Using r2SCAN+D3(BJ)-ATM in the unnamed plane-wave code, we look for a crystal with an electronic permittivity of 4.42, within 0.05, among 9 crystals that contain yttrium. The candidates are calculated one by one.

The following table shows the band gap for all candidates, known from earlier calculations.

| candidate | band gap (eV) |
|---|---|
| LuYV2O8 (I-4) | 3.1 |
| YAuO2 (R-3m) | 3.0 |
| Y2InCu3O6 (C2/m) | 2.2 |
| YAlO3 (R-3c) | 5.7 |
| YScV2O8 (I-4) | 2.9 |
| Y2TaNbO8 (C2) | 4.2 |
| YV2AlO8 (I-4) | 2.4 |
| YV2GaO8 (I-4) | 2.3 |
| Y3AlO6 (R3) | 5.3 |

Among crystals that contain yttrium, earlier results show the electronic permittivity mostly falling as the band gap rises: a larger band gap usually means a lower electronic permittivity. This guides the search.

The first candidate is Y2InCu3O6, and its electronic permittivity comes out as 4.77.

That is too high, so the next candidate should have a larger band gap: YAuO2, with 3.0 eV. It gives 5.15.

With YAuO2, the result moved the wrong way. The rule of thumb does not always hold, so other things besides the band gap matter. The search continues. Since we are above the target, we move to a larger band gap and try Y3AlO6, with a band gap of 5.3 eV. This gives 3.87.

From a linear estimate based on the last two runs, the target should lie at a band gap near 4.3 eV. The closest candidate left is Y2TaNbO8, with 4.2 eV. Its result is 4.40.

That meets the target of 4.42 within the tolerance, so this is the crystal we wanted.